Which pressure gives NaLaHf2O6 (P4/mmm) a mean nearest-neighbour distance of 2.183 Å, within 0.002 Å? Runs with PBE in VASP 6.6.1 settle the question. Calculations are available only at the following settings: 0, 3, 6 and 9 GPa.

At 0 GPa, the first run yields 2.209 Å. It is known that pressure usually brings the atoms closer together. As the value is too high, the search moves to 3 GPa and obtains 2.196 Å.

A straight line through the last two runs reaches the target at about 6.0 GPa. The nearest available setting, 6 GPa, gives 2.184 Å. The result meets the target of 2.183 Å within the tolerance, so no further run is needed. The search took three runs.